### Selection of a crystal from crystals of space group Pmn2_1 for a set bulk modulus

A search was made among 12 crystals of space group Pmn2_1 for a bulk modulus of 149.82 GPa, within 5.00 GPa, with each candidate calculated in turn using PET-OMat-S in UPET.

Previously calculated values of the volume per atom for the candidates were as follows.

| candidate | volume per atom (Å³) |
|---|---|
| ScTaSn2 | 22.059 |
| GaInAsP | 25.063 |
| CoCuSn2 | 17.199 |
| In2AsP | 28.001 |
| HfVO4 | 12.950 |
| ScVSi2 | 15.480 |
| TiNiGePb | 18.683 |
| TiTaSiGe | 16.245 |
| HfIrSi2 | 15.299 |
| TaNiSi2 | 13.404 |
| NiPtSiGe | 14.608 |
| TiAlPdAs | 17.152 |

In earlier results for crystals of space group Pmn2_1, crystals whose volume per atom was larger mostly had a lower bulk modulus. Candidates were chosen with this in mind. In2AsP was calculated first, and its bulk modulus was found to be 52.57 GPa. As the value fell short of the target, the next candidate was CoCuSn2, whose volume per atom was smaller at 17.199 Å³. The result was 94.48 GPa. To raise the result, a candidate with a smaller volume per atom was selected, namely TaNiSi2 (13.404 Å³). It gave 178.68 GPa. By a linear estimate from the two latest results, the target corresponds to a volume per atom of about 14.705 Å³. The closest remaining candidate, NiPtSiGe at 14.608 Å³, yielded 146.57 GPa. The crystal was therefore the one sought, and the search concluded.